Which of the crystals of space group Fm-3m that contain oxygen has the wanted elastic constant C44

The question is which of 13 crystals of space group Fm-3m that contain oxygen has an elastic constant C44 of 178 GPa, within 5 GPa. The elastic constant C44 is calculated for one candidate at a time, with rigid-ion Morse in LAMMPS 22 Jul 2025. The table below gives the mean nearest-neighbour distance for each candidate. These values come from earlier calculations.

| candidate | mean nearest-neighbour distance (Å) |
|---|---|
| Ba2ZrTiO6 | 2.180 |
| Ba6GeO8 | 2.335 |
| BaCaSn2O6 | 2.206 |
| SrCaSn2O6 | 2.188 |
| Sr2ZrSnO6 | 2.213 |
| Ca2TiSnO6 | 2.103 |
| Ba2TiSiO6 | 2.089 |
| SrMgTi2O6 | 2.096 |
| Sr6GeO8 | 2.248 |
| Ca2SiGeO6 | 1.985 |
| Ba2ZrSnO6 | 2.240 |
| Sr6ZrO8 | 2.344 |
| BaCaZr2O6 | 2.253 |

Within crystals of space group Fm-3m that contain oxygen, crystals with a larger mean nearest-neighbour distance mostly show a lower elastic constant C44. This comes from earlier results. It guides which candidate we try.

The search begins with Sr6ZrO8, which gives 34 GPa. Since the result is too low, the next candidate has a smaller mean nearest-neighbour distance. It is Ca2SiGeO6, whose mean nearest-neighbour distance is 1.985 Å. The calculation gives 176 GPa. This value is close enough to 178 GPa. The search is complete after two runs.